Using SevenNet-0 in SevenNet 0.13.0, we search for the strain along [11-20] under uniaxial stress at which the density of Mg4ZnCdO6 (P-3m1) equals 4.910 g/cm³ within 0.004 g/cm³. You can only run the calculation at the following settings: -2, -1, 0, +1 and +2 %.

Our first run is at -2 %. The result is 4.987 g/cm³. We move to -1 %, since the value so far is too high and stretching a crystal usually lowers its density. This run gives 4.965 g/cm³. This is an improvement, but not yet enough, so we continue to +1 % and get 4.923 g/cm³. A straight line through the last two runs reaches the target at about +1.6 %. The nearest available setting is +2 %, which gives 4.901 g/cm³. The search ends without a match. The target of 4.910 g/cm³ lies between the results for +1 % and +2 %, which are neighbours among the available settings, and both miss the tolerance. Of the two, +2 % comes closest with 4.901 g/cm³. Drawing a straight line between them puts the target at about +1.6 %.